Among 12 crystals that contain calcium, I wanted to find one with a maximum zone-centre phonon frequency without LO shift of 329.67 cm⁻¹, allowing 30.00 cm⁻¹. Rather than calculating all of them, I computed the maximum zone-centre phonon frequency without LO shift with PET-OMat-S in UPET 0.3.1 for one candidate after another. For each candidate the mean atomic mass is already known. It is listed in the following table.

| candidate | structure | mean atomic mass (u) |
|---|---|---|
| CaSn2Pb | P4/mmm | 121.2 |
| CaSm | P4/mmm | 95.2 |
| BaCaSn2O6 | P4/mmm | 51.1 |
| CaLiAlSb2 | Pmmm | 63.5 |
| CaMnI2F2 | R-3m | 64.5 |
| SrCaHfBiO6 | F-43m | 61.1 |
| CaTlF3 | cubic perovskite | 60.3 |
| CaAl2GeO6 | Fm-3m | 26.3 |
| CaGeP2 | P3m1 | 43.7 |
| CaPbH4 | Pmn2_1 | 41.9 |
| CaGaGeH | P3m1 | 45.9 |
| Ca2AlCd2As | P-6 | 67.8 |

In earlier results for crystals that contain calcium, the mean atomic mass and the maximum zone-centre phonon frequency without LO shift have mostly moved in opposite directions, a higher mean atomic mass going with a lower maximum zone-centre phonon frequency without LO shift. I follow this trend in picking the next candidate. A first calculation, for CaTlF3, gives 383.60 cm⁻¹. This is too high, so I turned to a crystal with a higher mean atomic mass: CaLiAlSb2, whose mean atomic mass is 63.5 u. It gives 339.10 cm⁻¹. That matches the target of 329.67 cm⁻¹, and the search among the crystals is complete.